I sought, among 16 crystals that contain titanium, a crystal with a formation energy of -0.8925 eV/atom within 0.1000 eV/atom. The formation energy was computed with r2SCAN in the unnamed plane-wave code, one candidate at a time.

Earlier calculations provide the volume per atom of every candidate, and I collect them here.

```
candidate            volume per atom (Å³)
Ti3Al2N5 (C2/m)                      9.05
TiAl (R-3m)                         16.61
TiCoMo (Ima2)                       13.98
Ti2In5 (P4/mbm)                     21.48
Ti5Ta (P-62m)                       17.48
TiV4RuW2O20 (Pm)                    15.27
Ti2VMoSi4 (Pmm2)                    14.30
TiSi2Ge3N8 (Pm)                     11.92
Ti2NiRuSi2 (P2_1/m)                 13.70
BaSrTi2O6 (P4/mmm)                  12.33
Ti4Co7Ge6 (Im-3m)                   12.86
Ti4NbN5 (R-3m)                       9.73
TiTa2NbN4 (I-4m2)                   10.39
TiTaO4 (P-4m2)                      10.25
HfTiSi4 (C2/m)                      15.23
Ti2O3 (R-3c)                        10.31
```

My choice is guided by earlier results for crystals that contain titanium, in which those with a larger volume per atom mostly also show a higher formation energy. I began with TiTaO4, for which the formation energy comes out as -2.9985 eV/atom. This is too low, so I turned to a crystal with a larger volume per atom: TiAl, whose volume per atom is 16.61 Å³. It gives -0.2034 eV/atom. A linear estimate from the last two results places the target near a volume per atom of 15.04 Å³. The closest remaining candidate is HfTiSi4 (15.23 Å³), which gives -0.5404 eV/atom. The straight line through the previous two points meets the target at a volume per atom near 13.79 Å³. I chose Ti2NiRuSi2, at 13.70 Å³, as the nearest remaining candidate and found -0.8518 eV/atom. I stop here, since this crystal meets the target of -0.8925 eV/atom.